Setting the band gap of InSe (single layer) by biaxial strain in its plane

This search uses GLLB-SC in GPAW 26.7.0 to find out at which biaxial strain in its plane the band gap of InSe (single layer) comes to 2.485 eV, within 0.050 eV. Structure relaxation was done separately, with PBE, ahead of the calculations reported here. Runs can be done only at -2, -1, 0, +1 and +2 %, and at no other settings.

The search opens with a run at +2 %. The result is 2.005 eV.

Run one used an extreme setting, and its value was too low. That leaves settings on one side only, and +1 % comes next, giving 2.237 eV.

Using a straight line through the two latest runs, the estimate is about −0.1 %. The nearest setting available is 0 %. Result: 2.471 eV.

Close enough to 2.485 eV, so no further runs are needed.

For reference, the runs described so far are collected below in the order in which they were made.

| strain (%) | band gap (eV) |
|---|---|
| 2 | 2.005 |
| 1 | 2.237 |
| 0 | 2.471 |